Candidates among crystals that contain scandium for a specified bulk modulus

This brief looks among 9 crystals that contain scandium for one with a bulk modulus of 72.21 GPa, with a tolerance of 5.00 GPa. Runs use PET-OMat-S in UPET, one candidate at a time.

Earlier calculations give the mean nearest-neighbour distance of each candidate:

<table>
<tr><th>candidate</th><th>structure</th><th>mean nearest-neighbour distance (Å)</th></tr>
<tr><td>Sc3Zn</td><td>Cu3Au type</td><td>3.118</td></tr>
<tr><td>La2ScTiO6</td><td>Pm</td><td>2.062</td></tr>
<tr><td>Sc2AlGaIn2N6</td><td>Cm</td><td>2.005</td></tr>
<tr><td>Sc2SeS</td><td>R-3m</td><td>2.626</td></tr>
<tr><td>Y3Sc4AlN8</td><td>Pmmm</td><td>2.249</td></tr>
<tr><td>Y4ScAs5</td><td>I4/m</td><td>2.842</td></tr>
<tr><td>ScGeBiTe4</td><td>Cmme</td><td>2.963</td></tr>
<tr><td>ScMnCo</td><td>Imma</td><td>2.518</td></tr>
<tr><td>Sc2Co3Ru3C2</td><td>P-4m2</td><td>2.123</td></tr>
</table>

For crystals that contain scandium, earlier results show mean nearest-neighbour distance and bulk modulus mostly moving in opposite directions: a larger mean nearest-neighbour distance usually means a lower bulk modulus. I pick candidates accordingly.

I start with Y3Sc4AlN8, which gives 174.91 GPa.

Above the target, so the next candidate should have a larger mean nearest-neighbour distance. Sc3Zn, at 3.118 Å, gives 55.70 GPa.

Fitting a straight line to the last two results gives a mean nearest-neighbour distance of about 2.998 Å. The nearest candidate left is ScGeBiTe4, at 2.963 Å, which gives 43.61 GPa.

ScGeBiTe4 moved the result further from the target, so the mean nearest-neighbour distance alone is not a reliable guide. Since the value falls short, I move to a smaller mean nearest-neighbour distance and choose Y4ScAs5 (2.842 Å). The result is 74.00 GPa.

That puts it within the tolerance of the target, so this is the crystal sought, found after four runs.